This memo describes a search for the biaxial strain in the (100) plane at which Sn2Sb2Te3S2 (Cm) has a volume per atom of 31.249 Å³, within 0.100 Å³. Each run is a calculation with PET-MAD-S 1.6 in UPET. Only the settings -4.5, -3, -1.5 and 0 % can be used for the calculations.

The search begins at 0 %. The result is 31.918 Å³.

The value so far is too high. Since stretching a crystal usually gives it more volume, the next run moves to −1.5 %, which gives 31.181 Å³.

That result is close enough to 31.249 Å³, and the search stops.

Interpolation between the runs puts the exact value of 31.249 Å³ at about −1.36 %.